# Search over biaxial strain in the (0001) plane for a target in-plane stress in Ga3In2Sb5 (R3m)

This record follows a search for the biaxial strain in the (0001) plane that brings the in-plane stress of Ga3In2Sb5 (R3m) to −1.172 GPa, within 0.100 GPa. All runs used SevenNet-l3i5 in SevenNet. Results can be looked up for the settings -2, -1, +1 and +2 %, but not for any intermediate setting.

At −1 %, the first run gives −0.620 GPa. At this point the result is too high. It is known that more stretching needs more tensile stress. The search therefore continues with −2 %, and the value becomes −1.236 GPa. The result lies within the tolerance, and no further runs are needed.